Goal: the biaxial strain in the (010) plane where Al7Co2Ni5 (P2/m)'s density comes to 6.15 g/cm³, within 0.01 g/cm³. Calculations are done with LDA in VASP 6.6.1. Runs are possible only at -1.2, 0, +1.2 and +2.4 %.

Start at 0 %. The result is 6.30 g/cm³.
At this point the value is too high. The next setting follows from a known fact: stretching a crystal usually lowers its density. So we take +2.4 %. This gives 6.16 g/cm³.
This is within the tolerance of the target value. We stop here after two runs.